# Finding the pressure that gives HfTiMo2 (P2/m) a target mean nearest-neighbour distance

For HfTiMo2 (P2/m), the mean nearest-neighbour distance should come to 2.683 Å, within 0.001 Å. Calculations with PBEsol in GPAW determine the pressure needed. Calculations are available only at the following settings: 0, 1.5, 3, 4.5 and 6 GPa.

Starting at 3 GPa, the run gives 2.676 Å. The value so far is too low. Since pressure usually brings the atoms closer together, the next run moves to 0 GPa, which gives 2.689 Å. A straight line through the last two runs reaches the target at about 1.4 GPa. The nearest available setting is 1.5 GPa, which gives 2.683 Å. Here the result meets the tolerance, and the search ends.